On the pressure at which Ga4Bi2SbP (I-42m) attains a prescribed lattice parameter c

For Ga4Bi2SbP (I-42m), the aim is a lattice parameter c of 11.993 Å, within 0.008 Å, and the quantity to be varied is the pressure. The calculations were carried out at the PET-MAD-S 1.6+D3(BJ) level in UPET 0.3.1. Calculations are, however, available only at 0, 0.5, 1, 1.5 and 2 GPa, so the answer must be drawn from these settings alone.

The first run, at 0 GPa, gives 12.113 Å.
1 GPa is the setting taken next. The reasoning is straightforward: the value is at present too high, and pressure usually shortens the lattice parameters. At 1 GPa the calculation gives 12.033 Å.
Drawing a straight line through the two most recent results, one expects the target at roughly 1.50 GPa. At 1.5 GPa, the nearest available setting, the value is 11.996 Å.
With the target met to within the tolerance, nothing further is required.